Search among crystals that contain sulfur for a given effective hole mass

Among 10 crystals that contain sulfur, the search looks for an effective hole mass of 0.27 mₑ, within 0.02 mₑ. Each candidate is calculated in turn with PBEsol in GPAW. The structures used here were relaxed with PBE in advance.

For each candidate, the minimum direct gap from earlier calculations is as follows.

| candidate | minimum direct gap (eV) |
|---|---|
| Be2TeS (P-4m2) | 1.520 |
| AlInCu2S4 (P-3m1) | 1.464 |
| Zn3Be3Se2S4 (Cm) | 2.710 |
| ZnCdHgS3 (P3m1) | 0.345 |
| Li3PSe2S2 (Fmm2) | 1.773 |
| Li2Cu2SnS4 (I-42m) | 0.303 |
| SiGe3S8 (C2) | 1.919 |
| MgPbSeS (R3m) | 1.016 |
| Cu2HgSiS4 (I-4) | 0.530 |
| CaBe2CS (P3m1) | 2.096 |

Earlier results for crystals that contain sulfur show that those with a larger minimum direct gap mostly have a larger effective hole mass. This guides the choice here. For ZnCdHgS3, the first candidate, the result is 0.15 mₑ. Below the target. A larger minimum direct gap is tried with Cu2HgSiS4 (0.530 eV), which gives 0.28 mₑ. This is the crystal that was sought, and the search ends.